For CuWPb2O6 (I4/m), the volume per atom is to be brought to 13.43 Å³, within 0.01 Å³, by varying the strain along [001] under uniaxial stress. Calculations with PET-OMat-S in UPET supply the values. Only the settings 0, +1, +2 and +3 % can be computed.

At +1 %, the starting point, the result is 13.36 Å³.

The current result is too low, and stretching a crystal usually gives it more volume. This points to +2 % as the next setting. The run there gives 13.42 Å³. This is within the tolerance, and the search ends.